This section describes a search: at which biaxial strain in the (100) plane does the volume per atom of Mg2ZnCd2HgTe6 (C2) come to 34.416 Å³, within 0.010 Å³? The calculations were done with CHGNet 0.3.0, using the chgnet package. Only the settings -1, -0.5, 0, +0.5 and +1 % can be computed, and the search is restricted to these values.

At 0 %, the first calculation gives 34.493 Å³. The result so far is too high, and stretching a crystal usually gives it more volume. On that basis the search continues with -0.5 %, which returns 34.435 Å³. The last step went the right way but not far enough, so we go on to -1 %. It gives 34.382 Å³. The search ends without a match. The target of 34.416 Å³ falls between the results for -1 % and -0.5 %, which are neighbours among the available settings, yet both miss it by more than the tolerance. Of the two, -0.5 % comes closest at 34.435 Å³. Interpolating linearly, the target would be reached at about -0.68 %.